**Finding the biaxial strain in the (001) plane that gives Ta6NbC7 (Immm) the wanted in-plane stress**

Which biaxial strain in the (001) plane gives Ta6NbC7 (Immm) an in-plane stress of 6.7 GPa, within 0.7 GPa? Calculations with MACE-MPA-0 in MACE will tell us. Our options for the calculation are -1, -0.5, +0.5 and +1 %. Any answer has to be one of these.

Starting with -0.5 %, the result is -3.6 GPa. So far the result is too low. We know that more stretching needs more tensile stress. That points us to +0.5 %, which comes out at 3.4 GPa. From a linear estimate based on the last two runs, the target should be near +0.97 %, so the next run is at +1 %, the nearest available, giving 6.7 GPa. So we are within the tolerance of the target and can stop here.